## Tuning the lattice parameter c of Ta4NbC5 (I4/mmm) by pressure

We searched for the pressure that brings the lattice parameter c of Ta4NbC5 (I4/mmm) to 22.301 Å within 0.009 Å, calculating each setting with PBE in VASP 6.6.1. The available runs are restricted to 0, 2, 4 and 8 GPa, and intermediate settings were not computed.

The first run, at 0 GPa, gives 22.389 Å. Given that pressure usually shortens the lattice parameters, a value that is too high points toward 2 GPa, and the run there gave 22.343 Å. The last two runs, joined by a straight line, suggest roughly 3.8 GPa, and the nearest setting we could use, 4 GPa, yields 22.299 Å. The target, 22.301 Å, is thus reached within the tolerance after three runs, and the search ends.